You vary the share of O replaced by N for AlGaO3 (Cm) until its lattice parameter b comes to 3.0199 Å within 0.0003 Å. The calculations run in UPET with PET-OMat-S. You can run the calculation only at 0, 5.56, 8.33 and 16.67 %.

You start at 5.56 % and obtain 3.0158 Å. Too low, and with only one point you cannot tell the direction. The next run, at 0 %, gives 3.0075 Å. A straight line through the last two runs reaches the target at about 8.3 %. The nearest available setting is 8.33 %, which gives 3.0193 Å. The last step went the right way but not far enough, so the next run goes further, to 16.67 %. It gives 3.0200 Å. The value is within the tolerance, and the search ends after four runs. The interpolated setting for exactly 3.0199 Å is about 15.48 %.